The aim is to determine the isotropic strain at which the band gap of KCl (rock salt) reaches 4.83 eV to within 0.02 eV. The question is addressed through calculations with PBEsol in the unnamed plane-wave code. Runs were possible at -3, -2.5, -2, -1.5, -1, -0.5, 0, +0.5, +1.5, +2, +2.5 and +3 % only, and the discussion below is confined to these settings.

Beginning at +1.5 %, the first run returns 4.96 eV. The result is too high. Since one run alone does not indicate the direction in which to proceed, a further calculation follows at +2 %, which yields 4.92 eV. Linear estimation from the two latest runs suggests a setting of about +3.12 %. The nearest available choice, +3 %, is calculated next and yields 4.83 eV. The deviation from the target is within the tolerance. The search is accordingly complete after three runs.